**Choosing the biaxial strain in the (001) plane that gives ZnCu2GeTe4 (I-42m) a wanted volume per atom**

This search concerns ZnCu2GeTe4 (I-42m) and its volume per atom. The target is 26.44 Å³, with a tolerance of 0.02 Å³. The setting to vary is the biaxial strain in the (001) plane, and the runs use PBEsol in GPAW 26.7.0. The only settings that can be computed are -0.5, 0, +0.5 and +1 %.

At 0 %, the first run gives 26.55 Å³.

The current value is too high. From physics, stretching a crystal usually gives it more volume. The search therefore moves to -0.5 %. This run gives 26.44 Å³.

The result falls inside the tolerance. The search is complete.